### Locating a chosen elastic constant C33 among crystals of space group R-3m

The search concerns 11 crystals of space group R-3m, and the goal is an elastic constant C33 of 82.36 GPa, within 20.00 GPa. With PBEsol in the unnamed plane-wave code, the candidates are calculated one at a time.

The table that follows lists the volume per atom of each candidate, taken from earlier calculations.

```
candidate    volume per atom (Å³)
ScAgO2                      13.52
AlPd                        14.48
HfGe5N8                     10.60
Ti3Mo2                      15.71
Hf2CO                       11.97
Cs4HfGeCl12                 30.20
TaSiGe2                     16.80
ScTiN2                      10.08
VAlC2                        9.05
K4PBr                       39.54
V3Mo2                       13.82
```

Within crystals of space group R-3m, earlier results show the elastic constant C33 mostly falling as the volume per atom rises, so that a larger volume per atom points to a lower elastic constant C33. This guides the selection.

For Ti3Mo2, the first candidate, the calculation gives 269.49 GPa. This is too high, so a crystal with a larger volume per atom comes next: Cs4HfGeCl12, with 30.20 Å³. It gives 20.50 GPa. This is too low, so a crystal with a smaller volume per atom comes next: TaSiGe2, with 16.80 Å³. It gives 205.19 GPa. No further candidate remains whose volume per atom lies between 16.80 Å³ and 30.20 Å³, the range in which the results so far and the rule of the search locate a crystal with 82.36 GPa. The best approach to it was made by Cs4HfGeCl12, at 20.50 GPa, and the search is concluded.